We want the thickness of a film with (001) faces that brings the mean nearest-neighbour distance of NbSi2 (I4/mmm) to 2.6454 Å. A deviation of up to 0.0050 Å is accepted. The runs use MACE-MPA-0, in MACE. The available settings are 4.1, 8.2, 12.3 and 16.4 Å. No others can be run.

Run one, at 12.3 Å, returns 2.6321 Å. The value is below the target. To find out which way to move, we add a run at 8.2 Å. This gives 2.5837 Å. That took us further from the target. A run on the other side, at 16.4 Å, gives 2.6437 Å. That lies within the tolerance. The search is complete after three runs.